Finding the pressure at which NbB2 (P6/mmm) reaches a target Debye temperature

To answer at which pressure the Debye temperature of NbB2 (P6/mmm) reaches 893.5 K within 2.0 K, runs with PBEsol in VASP are carried out. Within this work, runs are possible at 0, 2, 4, 6 and 8 GPa and at no other settings.

With 8 GPa as the first setting, the result is 915.9 K. A value that is too high at an end of the range leaves just one direction to go. So the search moves to 4 GPa. This run gives 901.0 K. Drawing a straight line through the last two results puts the target at about 2.0 GPa, so the next run is at 2 GPa, the nearest setting available. It gives 893.3 K. With this value inside the tolerance, the search is complete after three runs.